The target is a band gap of 4.66 eV for RbKIBr (P4/mmm), with an accepted deviation of 0.01 eV. The required biaxial strain in the (110) plane is found from a series of r2SCAN calculations in Quantum ESPRESSO 7.5. The crystal structures used here had been relaxed beforehand with PBEsol. Calculations can be performed only at -1.6, -0.8, 0, +0.8 and +1.6 %.

Starting at 0 %, the first result is 4.69 eV. Because a single run gives no indication of how the setting should be changed to lower the value, a second run is performed at +0.8 %. The result is 4.66 eV. With this result inside the tolerance, the search is complete after two runs.